**Data on Ga3AsP2 (Cc): lattice parameter b versus share of Ga replaced by In**

The aim here is to find the share of Ga replaced by In at which the lattice parameter b of Ga3AsP2 (Cc) reaches 12.654 Å within 0.050 Å, using r2SCAN+rVV10 calculations in the unnamed code. Runs are available at 0, 33.3, 66.7, 83.3 and 100 % and at no other settings, which means the setting in question can only be one of these.

A first calculation at 0 % yields 11.677 Å. With the first run placed at an extreme setting and its result too low, the remaining choices all lay on one side of it. The search therefore continued with 33.3 %, and the result there was 12.007 Å. Drawing a straight line through the two most recent points puts the target at roughly 99 %, and the run at 100 %, the nearest available setting, yields 12.623 Å. Since the value is within the tolerance, the search ends at this run, having used three runs in total.

The table below lists every run described above, in the order in which it was carried out.

```
share replaced (%)   b (Å)
0                   11.677
33.3                12.007
100                 12.623
```